Which of 9 crystals of three elements has a band gap of 1.731 eV, within 0.200 eV? The band gap is calculated for one candidate at a time with mBJ in VASP 6.6.1. The calculations start from structures that had already been relaxed with r2SCAN.

Already available for all candidates is the mean atomic mass, listed here:

| candidate | structure | mean atomic mass (u) |
|---|---|---|
| AlAuS2 | R-3m | 72.02 |
| CdHg3Se4 | P-43m | 128.76 |
| Ca3ZnS4 | Pm-3m | 39.23 |
| SrBi2O6 | P-31m | 66.84 |
| AlIn2P3 | Imm2 | 58.26 |
| GaHO2 | Pmn2_1 | 25.68 |
| TaNb5N6 | Cm | 60.79 |
| Ba3AsN | Pm-3m | 100.18 |
| LiAlO2 | I-42d | 16.48 |

For crystals of three elements, earlier results suggest that the band gap is mostly smaller where the mean atomic mass is higher. The choice of candidates follows this trend.

The first candidate is SrBi2O6, with a band gap of 2.549 eV. Since the value is too high, the search turns to a higher mean atomic mass, choosing AlAuS2 (72.02 u). It gives 2.515 eV. That is too high, so a crystal with a higher mean atomic mass comes next: Ba3AsN, whose mean atomic mass is 100.18 u. It gives 0.650 eV. The search ended without a match. Judging by the results so far and the rule that guided the search, the wanted crystal should have a mean atomic mass between 72.02 u and 100.18 u, but none of the untried candidates falls in that range. The closest result was that of AlAuS2, at 2.515 eV.